Finding the biaxial strain in the (110) plane that gives AlAs (zinc blende) a set volume per atom

Target: a volume per atom of 23.43 Å³ for AlAs (zinc blende), within 0.02 Å³. Calculations with CHGNet 0.3.0 in the chgnet package search over biaxial strain in the (110) plane. Available settings for runs: -1.6, -0.8, 0, +0.8 and +1.6 %, and none in between.

The first run, at 0 %, gives 23.57 Å³. The value so far is too high. Since stretching a crystal usually gives it more volume, the next run uses -1.6 %, which gives 23.32 Å³.

On a straight line through the last two points, the target lies at about -0.90 %. A run at the nearest setting, -0.8 %, gives 23.44 Å³. The result lies within tolerance, and the search is complete after three runs.